At what pressure does the band gap of BaMgSe2 (R-3m) come to 1.61 eV, within a tolerance of 0.01 eV? This is settled by calculations at the LDA level in Elk 10.4.9. Structural relaxation had been carried out in advance with PBE. Calculations are, however, available only at 0, 2, 4 and 6 GPa, so the answer must be drawn from these settings alone.

We begin at 4 GPa, which gives 1.50 eV. The value falls short of the target. Since one run alone does not reveal the direction of change, a further calculation is performed at 0 GPa, yielding 1.69 eV. A straight line through the last two runs reaches the target at about 1.7 GPa. The nearest available setting is 2 GPa, which gives 1.61 eV. The target of 1.61 eV is thereby met to within the tolerance, and the search stops here.

The table that follows sets out all of these runs in the sequence in which they were performed.

\begin{tabular}{lr}
\hline
pressure (GPa) & band gap (eV) \\
\hline
4 & 1.50 \\
0 & 1.69 \\
2 & 1.61 \\
\hline
\end{tabular}